## Searching among crystals that contain cobalt for a crystal with a set net spin moment per atom

The task is to find, among 13 crystals that contain cobalt, one with a net spin moment per atom of 0.555 μB to within 0.060 μB. I run PBEsol in Quantum ESPRESSO 7.5 for one candidate after another. Before these calculations, I relaxed the crystal structures with PBE.

I list below the known density of states near the Fermi level of the candidates, as obtained in earlier calculations.

```
candidate	DOS within 0.2 eV of the Fermi level (states/eV per atom)
Ca2VCoO6 (P4/mmm)	0.430
HfCoNiSi2 (I-4m2)	0.712
MnAl2Co (P4/mmm)	0.442
AlCo (P2/m)	0.686
La2Co3 (Cmce)	1.029
FeCo2SnC (P4/mmm)	0.844
BaCoCO2 (P4/mmm)	0.719
Fe2CoNi (P4/mmm)	1.283
CoAgO2 (P4/mmm)	1.013
CoCu2 (I4/mmm)	0.838
Co2NiAg (Pmm2)	1.202
LaCoPO (P4/nmm)	0.361
MnFeCo6 (P4/mmm)	1.408
```

For crystals that contain cobalt, earlier results link a higher density of states near the Fermi level to a larger net spin moment per atom in most cases. I pick candidates with this in mind.

For LaCoPO, the first candidate, the net spin moment per atom comes out as 0.125 μB. Below the target. A crystal with a higher density of states near the Fermi level comes next, AlCo with 0.686 states/eV per atom, giving 0.171 μB. Since this falls short, the next candidate should have a higher density of states near the Fermi level. I choose CoCu2, at 0.838 states/eV per atom, and get 0.561 μB. This is the crystal I was looking for, so the search ends here.